### Exercise: adjusting the strain along [1-100] under uniaxial stress to set the minimum direct gap of BN (P6_3/mmc)

Using VASP with B3PW91, we search for the strain along [1-100] under uniaxial stress at which the minimum direct gap of BN (P6_3/mmc) equals 6.13 eV within 0.01 eV. The geometries come from an earlier relaxation with r2SCAN+rVV10. Calculations are possible at 0, +1.2, +2.4 and +3.6 %, but not at any setting in between.

The first run, at 0 %, gives 6.32 eV. At the extreme setting the value is too high. With no setting further out to try, the search has to continue on the opposite side, and +1.2 % is the next candidate. Its result is 6.26 eV. A straight line through the last two runs reaches the target at about +3.8 %. The nearest available setting is +3.6 %, which gives 6.13 eV. This result is close enough to the target, so no further runs are needed.